The task is to find, among 15 crystals that contain selenium, a crystal whose band gap lies within 0.10 eV of 1.11 eV. Candidates are calculated one after the other with HLE16 in VASP. The crystal structures had been relaxed with r2SCAN before these calculations.

The candidates are listed below together with their known mean atomic masses.

| candidate | structure | mean atomic mass (u) |
|---|---|---|
| Zn3HgSeS3 | P3m1 | 71 |
| BaSe3 | P4/mbm | 94 |
| Mg3ZnSe4 | P-43m | 57 |
| Mg6SeS5 | P-62m | 32 |
| BaSe3 | Cmcm | 94 |
| MgSe | NiAs type | 52 |
| Zn3CdSeS3 | P3m1 | 60 |
| Ta2Se5 | C2/c | 108 |
| FeAsSe | P2_1/c | 70 |
| BaSe3 | C2/m | 94 |
| AlAgSe2 | I-42d | 73 |
| AlGaCu2Se2S2 | C2 | 56 |
| Mg3SeS2 | Cmcm | 36 |
| Mg6Se5S | P-62m | 48 |
| AlGaCu2Te2Se2 | C2 | 80 |

Since earlier results for crystals that contain selenium show that those with a higher mean atomic mass mostly have a smaller band gap, the mean atomic mass of each candidate offered a guide to where its band gap would lie. For the first candidate, Mg3SeS2, the calculated band gap is 3.77 eV. With the value too high, a candidate with a higher mean atomic mass follows. AlGaCu2Te2Se2, whose mean atomic mass is 80 u, gives 1.37 eV. This is above the target, and BaSe3 (P4/mbm) is chosen next for its higher mean atomic mass of 94 u. It yields 1.18 eV. With this, the search has found the crystal it was looking for after three runs.